### Finding the pressure that gives CoNi3SiGe (P3m1) the wanted density

I want to find the pressure at which the density of CoNi3SiGe (P3m1) reaches 8.372 g/cm³, within 0.020 g/cm³, using MACE-MPA-0 calculations in MACE. For this, I am restricted to runs at 0, 3, 6 and 9 GPa.

At 0 GPa the result is 8.242 g/cm³.

So far the result is too low. I know that pressure raises the density, so the next setting to try was 3 GPa. It gave 8.370 g/cm³.

This is within tolerance, so the search ends after two runs.